We ask what strain along [010] under uniaxial stress brings the density of Hf3VAlSi3 (Pm) to 8.65 g/cm³, allowing a deviation of 0.01 g/cm³. The answer is sought through calculations with PET-OMat-S in UPET. The calculations, however, can be carried out only at the settings 0, +1.2, +2.4 and +3.6 %, and the answer must therefore be sought among these values.

The search opens with a run at +3.6 %, which gives 8.57 g/cm³.

It is known that stretching a crystal usually lowers its density. With the current value too low, this fixes the side on which the search must continue, and the run with +1.2 % returned 8.65 g/cm³.

That is close enough to 8.65 g/cm³, so no further run is needed.